The goal is a lattice parameter a of 6.2070 Å for Co4Si3Ge (R3), within 0.0007 Å, by adjusting the share of Co replaced by Ni. The runs below were done with PET-MAD-S 1.6+D3(BJ) in UPET 0.3.1. The set of settings is fixed at 0, 6.25, 12.5 and 25 %, and runs outside that set are not possible.

At 25 % the result is 6.2183 Å. The first run used a setting at one end of the range, and its value came out too high. That leaves only the settings on one side, so the next run uses 12.5 %. It gives 6.2119 Å. From a straight line through the two most recent results, the target should be at about 2.9 %. The run at 0 %, as close as possible to that, gives 6.2050 Å. Fitting a straight line to the last two runs gives roughly 3.6 %. Taking the nearest available setting, 6.25 %, the result is 6.2073 Å. This result is close enough to 6.2070 Å, and the search ends after four runs.